# Worked exercise: finding the share of Ti replaced by Hf that gives Ti2SiGe (Pmmm) a chosen volume per atom

Our target is a volume per atom of 17.099 Å³ for Ti2SiGe (Pmmm), with a tolerance of 0.100 Å³. The quantity to vary is the share of Ti replaced by Hf. Calculations are done with PBEsol in GPAW. Only the settings 0, 25, 50, 75 and 100 % are available for the calculations.

Start with a run at 100 %. This gives 17.770 Å³. The first setting lies at the end of the range. Its value is too high. So the search continues on the one side that is left, with 75 %. This gives 17.081 Å³. This is within the tolerance. The search ends here. Interpolation between the calculated points gives about 75.7 % for exactly 17.099 Å³.